Finding the biaxial strain in the (0001) plane that gives InAlN2 (P3m1) a chosen minimum direct gap

Using PBE in VASP 6.6.1, we search for the biaxial strain in the (0001) plane at which the minimum direct gap of InAlN2 (P3m1) comes to 0.902 eV, allowing a deviation of 0.005 eV. Our calculations admit no settings other than -2, -1, 0, +1 and +2 %.

We begin at 0 % and obtain 0.875 eV.

The value falls short of the target, and one point alone gives no direction. We therefore run at -1 % and find 0.838 eV.

Drawing a straight line through the last two results, we expect the target at about +0.7 %. The nearest setting we can use is +1 %, which yields 0.900 eV.

The value falls within the tolerance, which concludes the search.